# Which of the crystals that contain silicon has the wanted band gap

Using rVV10 in Quantum ESPRESSO, candidates among 12 crystals that contain silicon are calculated one by one until one has a band gap within 0.200 eV of 3.980 eV.

Given data: the mean nearest-neighbour distance of every candidate, taken from earlier calculations.

| candidate | structure | mean nearest-neighbour distance (Å) |
|---|---|---|
| LiInSi | half-Heusler | 2.7314 |
| MgSiAs2 | I-42d | 2.4648 |
| SiO2 | Pa-3 | 1.8428 |
| SiSn3 | P3m1 | 2.7075 |
| SrSiP2 | P3m1 | 2.3969 |
| TiSi2O6 | C222 | 1.6528 |
| SnSiO4 | Cmmm | 1.8601 |
| RuSi | CsCl type | 2.5585 |
| SiPbSb2 | R3m | 2.7204 |
| SiO2 | rutile | 1.7846 |
| SiC | P3m1 | 1.8061 |
| YSiTe3 | P-31m | 2.6383 |

To choose the next candidate, use the trend seen earlier for crystals that contain silicon: those with a larger mean nearest-neighbour distance mostly have a smaller band gap. Candidate one, LiInSi, has a band gap of 0.275 eV. Too low. Next is SnSiO4, chosen for its smaller mean nearest-neighbour distance of 1.8601 Å, and it gives 1.645 eV. To bring the value up, TiSi2O6 is taken next, since its mean nearest-neighbour distance is smaller (1.6528 Å). The result is 4.094 eV. Match found. The search is complete after three runs.